Screening crystals of space group Imm2 for a target band gap

Here we search for a band gap of 0.375 eV, within 0.040 eV, among 8 crystals of space group Imm2. Candidates are calculated one at a time with PBE+D3 in Quantum ESPRESSO. All calculations start from structures relaxed beforehand with PBE.

We already know the mean atomic mass of all candidates. They are listed below.

| candidate | mean atomic mass (u) |
|---|---|
| In3Sb2As | 110.48 |
| AlGaInAs3 | 72.72 |
| Al3Sb2As | 66.56 |
| AlGaInSb3 | 96.13 |
| MgZn2O3 | 33.84 |
| GaIn2Sb2P | 95.64 |
| Ga3Sb2As | 87.94 |
| AlGa2As3 | 65.20 |

Earlier results tell us something useful here: among crystals of space group Imm2, the band gap is mostly smaller when the mean atomic mass is higher. The choice of candidates follows this trend.

The first candidate is MgZn2O3, and its band gap comes out as 1.451 eV. The value is too high, so we choose Ga3Sb2As, which has a higher mean atomic mass of 87.94 u. The calculation gives 0.000 eV. From a linear estimate based on the last two runs, the target should lie at a mean atomic mass near 73.96 u. The closest candidate left is AlGaInAs3, with 72.72 u. Its result is 0.265 eV. A straight line through the last two results puts the target at a mean atomic mass of about 66.40 u. Of the remaining candidates, Al3Sb2As (66.56 u) comes nearest, and it gives 0.998 eV. The search ends here without a hit. The rule that guided it, combined with what we computed, points to a mean atomic mass somewhere from 66.56 u to 72.72 u. There is no untried candidate in that interval, so we stop. For the record, the closest result was the one for AlGaInAs3, at 0.265 eV.